Which of 15 crystals that contain hafnium reaches a formation energy of -1.664 eV/atom, within 0.100 eV/atom? To answer this, I computed the formation energy of one candidate at a time with PBEsol in SIESTA. Earlier calculations provide the mean nearest-neighbour distance for each of the candidates. These values are collected in the table below.

```
candidate,mean nearest-neighbour distance (Å)
Li8HfO6 (R-3),1.9399
HfPtSi (half-Heusler),2.6195
Hf3TaC4 (Pm-3m),2.2798
MgHf3N4 (Pm-3m),2.2357
Zr2Hf2N3 (R3m),2.2469
HfNbMo2N4 (P2/m),2.1936
HfTiO4 (I-4m2),1.9786
HfTa2C3 (Cmcm),2.2287
HfTi2TaSi8 (Pm),2.5162
La2ScHf (Pmm2),3.3422
HfTi3C2N2 (Pmmm),2.1421
Ba2CaHf3O9 (Amm2),2.1790
Hf3CuN4 (Pm-3m),2.2278
Hf3CN2 (P-3m1),2.2552
ScZr3HfAlN2 (P3m1),2.4558
```

For crystals that contain hafnium, previous results indicate that the formation energy is mostly higher when the mean nearest-neighbour distance is larger. This guided my selection.

The first candidate was Hf3TaC4, for which I obtained a formation energy of -0.996 eV/atom. This is too high, so I turned to a crystal with a smaller mean nearest-neighbour distance: HfTi3C2N2, whose mean nearest-neighbour distance is 2.1421 Å. It gave -1.583 eV/atom. I find that HfTi3C2N2 satisfies the target with -1.583 eV/atom, reached after two runs in total.